### A worked search through crystals that contain cobalt for a given mean nearest-neighbour distance

The task is to find which of 10 crystals that contain cobalt has a mean nearest-neighbour distance of 2.38 Å, within 0.02 Å. For this, the mean nearest-neighbour distance of one candidate after another is calculated with SevenNet-l3i5, using SevenNet.

Each candidate has a known mean atomic mass, and these values are listed in the following table.

| candidate | mean atomic mass (u) |
|---|---|
| CoIrRu2Si8 (R3m) | 56.50 |
| CoRh (R-3m) | 80.92 |
| Co3PdSi8 (Cmmm) | 42.32 |
| CoNiCu4Sn2 (Amm2) | 76.15 |
| TiTaCo6 (P-6m2) | 72.80 |
| Sc2CoGeN4 (P-6m2) | 34.69 |
| CoNiPt2Ir4Si8 (Cm) | 93.83 |
| CoNiSn8 (C222) | 106.73 |
| VCo3N (Pm-3m) | 48.35 |
| Co3PtSiGe3 (Pm) | 77.23 |

The choice of candidates can be guided by earlier results for crystals that contain cobalt. In those, the mean nearest-neighbour distance was mostly larger when the mean atomic mass was higher.

The first candidate is Co3PtSiGe3, for which a mean nearest-neighbour distance of 2.35 Å is obtained. The result lies below the target. For this reason CoNiPt2Ir4Si8 is taken next, as its mean atomic mass is higher (93.83 u). A value of 2.37 Å is obtained. This crystal is therefore the one that was looked for, and the search is complete.